The strain along [010] under uniaxial stress at which Al2In2BiSbAs2 (Pmm2) reaches a target mean nearest-neighbour distance

We determine the strain along [010] under uniaxial stress at which Al2In2BiSbAs2 (Pmm2) has a mean nearest-neighbour distance of 2.590 Å. The tolerance is 0.001 Å. Calculations use r2SCAN as implemented in VASP 6.6.1. Calculations are available only at -3, -2, -1 and 0 %.

We begin with 0 %, which gives 2.604 Å. The result to date is too high. The next step follows from the fact that stretching a crystal usually moves its atoms apart. Setting -1 % gives 2.599 Å.

A linear estimate places the target near -2.8 %. The closest available setting is -3 %. The run gives 2.590 Å. This agrees with the target within the tolerance, and the search ends.